## Volume per atom of Hf4CN3 (Cmmm) as a function of biaxial strain in the (100) plane

Target: a volume per atom of 11.78 Å³ ± 0.03 Å³ for Hf4CN3 (Cmmm), by adjusting the biaxial strain in the (100) plane. Calculations: PBEsol, VASP 6.6.1. The calculations can be run at 0, +1, +2 and +3 % and at no other settings.

The search begins at +1 %, with a result of 11.71 Å³. So far the result is too low. It is known that stretching a crystal usually gives it more volume, so +2 % is the next setting to try. It gives 11.87 Å³. No setting reaches the target. +1 % and +2 % are neighbouring settings whose results bracket 11.78 Å³, but neither lies within the tolerance. The closer one is +1 %, with 11.71 Å³. A straight line between the two results reaches the target at about +1.4 %.